Matching a target band gap among crystals that contain barium

Which of 11 crystals that contain barium has a band gap of 0.67 eV, within 0.08 eV? The band gap is calculated with PBEsol in FLEUR MaX-R8.1, one candidate at a time. Structural relaxation was done first, with r2SCAN, and the calculations here were run on the resulting structures. The table below gives the known mean atomic mass of each candidate.

| candidate | mean atomic mass (u) |
|---|---|
| BaCaTi2O6 (P4/mmm) | 36.9 |
| Ba3SeS2 (P-3m1) | 92.5 |
| Ba2TlPCl2 (P-6m2) | 96.8 |
| BaCdAsF (P4/nmm) | 85.9 |
| Ba5Se4S (Immm) | 103.5 |
| BaPb3 (R-3m) | 189.7 |
| BaBiAsO6 (P312) | 57.5 |
| BaPbO3 (Imma) | 78.5 |
| BaSb2 (P2_1/m) | 127.0 |
| BaSrTiSnO6 (F-43m) | 48.8 |
| BaMg2N2 (P-3m1) | 42.8 |

The choice is guided by a trend seen earlier for crystals that contain barium. Those with a higher mean atomic mass mostly show a smaller band gap.

Candidate 1 is BaMg2N2. The calculation gives 0.96 eV. Too high, so a higher mean atomic mass is wanted next. BaBiAsO6, with 57.5 u, gives 1.78 eV. Contrary to the rule of thumb, BaBiAsO6 lands further from the target. The mean atomic mass is clearly not all that counts. We continue. Since the value lies above the target, we take Ba2TlPCl2, whose mean atomic mass is higher at 96.8 u. Its result is 0.62 eV. This crystal is the one that was looked for, so the search stops here.